For Co3NiSi4 (R3), I want the strain along [0001] under uniaxial stress that puts the density at 6.78 g/cm³, within 0.01 g/cm³. The runs use PET-MAD-S 1.6 in UPET. The available settings are -1.2, 0, +1.2 and +2.4 %, and I have no runs between them.

My first run is at 0 % and yields 6.82 g/cm³. The value so far is too high. Since stretching a crystal usually lowers its density, I moved to +1.2 %, which gave 6.78 g/cm³. This result is within the tolerance, which ends the search after two runs.